Which of 11 crystals that contain gallium has a band gap of 3.27 eV, within 0.10 eV? The band gap is calculated with PBE+D3 in CP2K 2026.2, one candidate at a time. The crystal structures used here had previously been relaxed with PBE.

The candidates are listed below together with their mean atomic mass, which is known beforehand.

| candidate | structure | mean atomic mass (u) |
|---|---|---|
| AlGa2SbAs2 | Cm | 73 |
| GaAl3N4 | P3m1 | 26 |
| GaInSe3 | R3c | 84 |
| AlGaIn2Se6 | Cm | 80 |
| AlGa6Sb7 | R3m | 93 |
| AlGaPN | Pc | 35 |
| Al2Ga8Sb6AsP3 | P1 | 76 |
| Al4Ga4AsN7 | Pm | 35 |
| Al2GaSb2As | P3m1 | 74 |
| Zn2Al3GaO8 | R-3m | 29 |
| GaInBi2 | P3m1 | 151 |

In crystals that contain gallium, as earlier calculations show, a higher mean atomic mass mostly coincides with a smaller band gap. The search takes this tendency as its guide.

Beginning with Al2GaSb2As, the band gap is found to be 0.17 eV. With the value below the target, GaAl3N4 is chosen for its lower mean atomic mass of 26 u. Its result is 3.27 eV. This crystal fulfils the requirement, and no further candidates need to be examined.